Here we search for the pressure that brings the density of KTlS2 (R-3m) to 5.24 g/cm³ within 0.04 g/cm³, using PBEsol in the unnamed code. The available settings are -2, -1, 0, 0.9, 2.1, 4.5, 9, 15, 22.5 and 30 GPa, and no others can be used for a run.

At 0 GPa, the starting point, the result is 5.14 g/cm³. The current value is too low, and since pressure raises the density, we choose 15 GPa for the next run. It yields 6.35 g/cm³. The linear estimate from the two latest results is about 1.24 GPa. The closest setting to that is 0.9 GPa, which gives 5.24 g/cm³. Since this lies within the tolerance, we stop here.